The question is at which share of I replaced by Br the Poisson's ratio of RbI (rock salt) reaches 0.2860, within 0.0004. We answer it with PBEsol calculations in Quantum ESPRESSO. The available runs are at 0, 25, 50, 75 and 100 % only.

The first run, at 0 %, gives 0.2940. The first run used an end of the available range and gave a value above the target. Only settings on one side remain, so 25 % is run next. It gives 0.2920.

From the last two runs, a straight line gives about 100 %. Closest available is 100 %, which gives 0.2859. That lands within the tolerance around the target 0.2860, and we stop.